So here's the problem: for V3Fe3Co2 (P-4m2), what biaxial strain in the (001) plane gives a volume per atom of 11.451 Å³, to within 0.008 Å³? We'll work it out with PBEsol calculations in VASP 6.6.1. The set of possible runs is limited to -0.5, 0, +0.5 and +1 %.

We start at 0 % and get 11.343 Å³. The current value is too low. It is known that stretching a crystal usually gives it more volume. Following that, the next setting is +0.5 %, with a result of 11.399 Å³.

If we draw a straight line through the last two runs, it reaches the target at about +0.96 %. The nearest setting we can use is +1 %, and that gives 11.456 Å³. So the result falls within the tolerance, and the search is finished after three runs.